Finding the biaxial strain in the (001) plane that gives Si2Ge3SnN8 (Pm) a chosen density

The question is which biaxial strain in the (001) plane brings the density of Si2Ge3SnN8 (Pm) to 4.65 g/cm³, within 0.01 g/cm³. Calculations with CHGNet 0.3.0 in the chgnet package answer it. Runs are possible only at -1.6, -0.8, 0, +0.8 and +1.6 %.

Starting at -0.8 % yields 4.71 g/cm³.
So far the result is too high. Since stretching a crystal usually lowers its density, the next setting is 0 %. It gave 4.68 g/cm³.
Fitting a straight line to the last two points puts the target at about +0.80 %. The run at +0.8 %, the nearest option, gives 4.65 g/cm³.
This matches the target within the tolerance. The search ends here.